This section searches 10 crystals that contain lithium for a formation energy of −2.730 eV/atom, with a tolerance of 0.080 eV/atom. We compute the formation energy of one candidate after another with PBEsol in the unnamed code. The table below lists the volume per atom for every candidate, taken from earlier calculations.

| candidate | volume per atom (Å³) |
|---|---|
| Li2GeF6 (P321) | 10.5 |
| Li9SbAs2 (Immm) | 15.1 |
| LiYbRhSb (F-43m) | 17.6 |
| Na3LiC2O6 (P-6m2) | 12.1 |
| LiNbS3 (R3c) | 18.7 |
| Li2TaNbO6 (R3) | 10.5 |
| LiLuRhSb (F-43m) | 17.0 |
| Li6SiSn2F18 (P3) | 11.0 |
| LiNbSe3 (R3c) | 21.5 |
| Li9Sb2As (Immm) | 16.1 |

For crystals that contain lithium, previous results indicate that volume per atom and formation energy mostly rise together, so that a larger volume per atom points to a higher formation energy. This serves as a guide in the search.

1. For LiYbRhSb, our first candidate, the calculation yields −0.691 eV/atom.
2. Since the result exceeds the target, the next candidate has a smaller volume per atom. We take Li2GeF6 (10.5 Å³) and find −2.759 eV/atom.

This crystal matches the target −2.730 eV/atom and ends the search after two runs.